We search 14 crystals that contain indium for a minimum direct gap of 0.84 eV within 0.08 eV. The minimum direct gap of each candidate is calculated separately with PBE in GPAW 26.7.0.

Earlier calculations provide the formation energy for every candidate. The following table collects these values.

| candidate | structure | formation energy (eV/atom) |
|---|---|---|
| AlGaInN3 | P3m1 | −0.4507 |
| AlIn2P3 | I-4m2 | −0.3685 |
| InOF | R-3m | −1.8983 |
| CsInBrF2 | Imm2 | −2.0736 |
| Ba2TaInO6 | P4/mmm | −2.5840 |
| Al3In2Sb5 | R3m | −0.1435 |
| LiMn2InTe4 | I-42m | −0.3792 |
| Ca2InAgO4 | P4/mmm | −1.6572 |
| ScAlInN3 | P3m1 | −0.8088 |
| AlIn2As2P | P3m1 | −0.3154 |
| HfIn2GeO7 | Cm | −2.0321 |
| AlIn4AsP4 | Cm | −0.3140 |
| Y2Sc3InN6 | Cm | −1.4219 |
| LiInBr2 | P4/mmm | −0.9933 |

Earlier results for crystals that contain indium show that those with a higher formation energy mostly have a smaller minimum direct gap. This guides the choice among the candidates. Candidate 1 is CsInBrF2. Its minimum direct gap is 3.25 eV. Too high a result calls for a higher formation energy. The candidate Al3In2Sb5, at −0.1435 eV/atom, gives 0.39 eV. Drawing a straight line through the last two results gives a formation energy near −0.4472 eV/atom. AlGaInN3, with a formation energy of −0.4507 eV/atom, is the nearest candidate left and yields 0.70 eV. The value lies below the target. The next choice is ScAlInN3, with a lower formation energy of −0.8088 eV/atom. It gives 2.26 eV. By the search rule and the results so far, the wanted crystal should have a formation energy from −0.8088 eV/atom to −0.4507 eV/atom. Among the untried candidates, none has a formation energy in this range. The search therefore ends here. The closest result is 0.70 eV, obtained for AlGaInN3.